Which of 11 crystals that contain iridium has a volume per atom of 12.8 Å³, within 0.3 Å³? To find out, the volume per atom is calculated with PBE+U in VASP, one candidate at a time. The table below lists the mean atomic mass of each candidate, which is already known.

| candidate | structure | mean atomic mass (u) |
|---|---|---|
| Sr3CrIrO6 | R-3c | 55 |
| Eu2Ir3Pb5 | Cmc2_1 | 192 |
| Gd4Ir9Si5 | R-3m | 139 |
| Gd2Zn3Ir | P6_3/mmc | 117 |
| Gd4Ga6Ir7 | Im-3m | 141 |
| GdAl8Cd2Ir2 | Cmcm | 76 |
| Co2IrMoO8 | C2/m | 45 |
| Sr3NiIrO6 | R-3c | 55 |
| Eu2Ga9Ir3 | Cmcm | 108 |
| GdIr4Sn6 | I-42m | 149 |
| BaEu2Ir4Ge16 | I4/mmm | 103 |

Earlier results for crystals that contain iridium offer a useful guide: among them, a higher mean atomic mass mostly goes with a larger volume per atom. That pattern shapes the choice of which candidate to try.

The first candidate is GdAl8Cd2Ir2, and its volume per atom comes out at 17.2 Å³.

The value lies above the target. A lower mean atomic mass is needed, and Co2IrMoO8, with 45 u, gives 12.7 Å³.

With that, the target of 12.8 Å³ is met within the tolerance, and the search has found its crystal after two runs.